A wanted surface energy for Bi4Te3 (R-3m), reached by changing the thickness of a film with (11-20) faces

This search looks for the thickness of a film with (11-20) faces that gives Bi4Te3 (R-3m) a surface energy of 0.470 J/m², within 0.003 J/m². All runs use PBEsol in Quantum ESPRESSO. The choice is limited to 4.4, 6.7, 8.9 and 11.1 Å. Runs at other settings are not possible.

Starting point: 4.4 Å. Result: 0.358 J/m².

An extreme setting was used for the first run. The value it gave was too low. The search can only move one way from there. 8.9 Å came next. It gave 0.471 J/m². This is within the tolerance. The search ends here.